Calculations with PBE in VASP are carried out at several settings of biaxial strain in the (100) plane in order to determine where the mean nearest-neighbour distance of SrRu2PbO6 (I-42m) reaches 2.1209 Å, within 0.0009 Å. Calculations are available only at the following settings: 0, +0.8, +1.6 and +2.4 %.

The search begins at +2.4 %, where the result is 2.1385 Å. The present value is too high. As stretching a crystal usually moves its atoms apart, the appropriate next setting is +0.8 %. The calculation at this setting gives 2.1265 Å. A straight line through the last two runs reaches the target at about +0.05 %. The nearest available setting is 0 %, which gives 2.1210 Å. This result is within the tolerance, and the search ends after three runs.